AlSb (zinc blende): steering its minimum direct gap with the biaxial strain in the (001) plane

Which biaxial strain in the (001) plane brings the minimum direct gap of AlSb (zinc blende) to 1.293 eV, give or take 0.020 eV? Runs with PBEsol in ABINIT 10.8.3 settle it. The available runs cover -0.8, 0, +0.8 and +1.6 % and nothing in between.

The search opens at 0 %, where the result is 1.455 eV. That is too high, and a single run does not show which way to go, so a second run follows at −0.8 %. It gives 1.489 eV. The value moved away from the target. We turn around and try +0.8 %, which gives 1.342 eV. Drawing a straight line through the last two points puts the target near +1.33 %. The closest setting we can use is +1.6 %, and it yields 1.231 eV. Between +0.8 % and +1.6 %, neighbours among the available settings, the results bracket the target of 1.293 eV without either landing inside the tolerance. +0.8 % comes closest, at 1.342 eV. Linear interpolation places the target at about +1.15 %.

The following table collects each run described so far, from first to last.

| strain (%) | minimum direct gap (eV) |
|---|---|
| 0 | 1.455 |
| −0.8 | 1.489 |
| 0.8 | 1.342 |
| 1.6 | 1.231 |